At which biaxial strain in the (0001) plane does the volume per atom of YbMn2Sb2 (P-3m1) come to 23.038 Å³, within 0.040 Å³? We answer this with calculations using PBEsol in VASP. The setup permits runs at -3, -2, -1 and 0 %. No intermediate or further settings enter the calculation.

At 0 %, the first calculation yields 23.745 Å³. The current value is too high. Since stretching a crystal usually gives it more volume, the search moves to -2 %, which gives 23.258 Å³. A straight line through the last two runs reaches the target at about -2.9 %. The nearest available setting is -3 %, and it gives 23.017 Å³. The result meets the target of 23.038 Å³ within the tolerance, so the search stops here.